## Ga3Au (Pm-3n): setting the density with the pressure

Using vdW-DF-cx in SIESTA 5.4.2, we look for the pressure that brings the density of Ga3Au (Pm-3n) to 10.3 g/cm³, with a tolerance of 0.1 g/cm³. The available settings are limited to 0, 2.5, 5 and 10 GPa.

The first run, at 5 GPa, gives 9.8 g/cm³.

Our current value is too low, and pressure raises the density. The search therefore moves to 10 GPa, which gives 10.3 g/cm³. That is within the tolerance, so the search ends here.